The aim was to find which of 8 crystals that contain sodium had a density of 2.4 g/cm³, within 0.1 g/cm³. The density was calculated with GFN1-xTB in tblite 0.8.0 for one candidate at a time.

The mean atomic mass of each candidate was already known and is listed in the following table.

| candidate | mean atomic mass (u) |
|---|---|
| NaAg3Cl4 (P-43m) | 61 |
| NaAg4I5 (C2/m) | 109 |
| NaLiAg6I8 (F-43m) | 106 |
| NaAg4Br5 (C2/m) | 85 |
| NaC12 (P6/mmm) | 13 |
| NaAg3I4 (P-43m) | 107 |
| NaMo6Se8 (R-3) | 82 |
| NaCdC12 (P6/mmm) | 20 |

For crystals that contain sodium, previous results indicated that the mean atomic mass and the density mostly rose together, those with a higher mean atomic mass having a higher density. This informed the selection. The first candidate was NaCdC12, whose density came out as 2.7 g/cm³. As the value exceeded the target, the next candidate was NaC12, whose mean atomic mass was lower at 13 u. The result was 2.3 g/cm³. The crystal was therefore the one sought, and the search concluded.